At which pressure does InN (wurtzite) attain a density of 7.390 g/cm³ (tolerance 0.040 g/cm³)? This is addressed with PBEsol calculations performed in Quantum ESPRESSO. Calculations are available only at the following settings: 0, 5, 10, 15 and 20 GPa.

The search starts at 0 GPa, giving 6.947 g/cm³. The result so far is too low. Given that pressure raises the density, 10 GPa is chosen next and yields 7.402 g/cm³. This agrees with the target within the tolerance. The search ends after two runs. The interpolated setting for exactly 7.390 g/cm³ is about 9.74 GPa.